I search 9 crystals that contain bromine for a minimum direct gap of 6.603 eV, within 0.200 eV, calculating each candidate in turn with G0W0@PBEsol in VASP 6.6.1. I took the structures from an earlier relaxation with PBE. The mean atomic mass of all candidates is known beforehand. It is given in the following table.

| candidate | mean atomic mass (u) |
|---|---|
| CuBr (zinc blende) | 71.7 |
| Na3LiBr4 (P-43m) | 49.4 |
| Cs2IBr (P4/mmm) | 118.2 |
| K2PtBr6 (Fm-3m) | 83.6 |
| NaBr (CsCl type) | 51.4 |
| Cs2PtBr6 (Fm-3m) | 104.5 |
| K2IBr (P4/mmm) | 71.2 |
| KBrO3 (R3m) | 33.4 |
| CsPbBr3 (cubic perovskite) | 116.0 |

The choice follows what earlier results show for crystals that contain bromine, namely that the minimum direct gap tends to fall as the mean atomic mass rises.

1. My first run is for K2PtBr6, and the result is 3.070 eV.
2. Below the target. A crystal with a lower mean atomic mass comes next, KBrO3 with 33.4 u, giving 6.602 eV.

With this crystal the search is complete after two runs.